To find the pressure for which the minimum direct gap of BiFeO3 (R3c) equals 0.845 eV within 0.010 eV, we run a series of PBE calculations in VASP. We can run calculations at 0, 2.5, 5, 7.5 and 10 GPa, and at no other settings.

We start at 5 GPa, which gives 0.917 eV.

Since the result is too high and the direction is not yet known, a second run at 7.5 GPa is needed. It yields 0.851 eV. This meets the tolerance, and the search ends here, having taken two runs in total.